# Tuning the volume per atom of NbSiAs (P4/nmm) by biaxial strain in the (001) plane

Target: a volume per atom of 16.669 Å³ for NbSiAs (P4/nmm), within 0.050 Å³. Parameter: biaxial strain in the (001) plane. Method: r2SCAN in the unnamed plane-wave code. Calculations are available only at the following settings: -2, -1, 0, +1 and +2 %.

At 0 %, the calculated value is 16.202 Å³.

So far the value is too low. It is known that stretching a crystal usually gives it more volume. The next setting is therefore +1 %, which gives 16.442 Å³.

A straight line through the last two points meets the target at about +1.9 %, so the next run is at +2 %, the nearest available setting. It gives 16.686 Å³.

This meets the target of 16.669 Å³ within the tolerance, and the search stops here.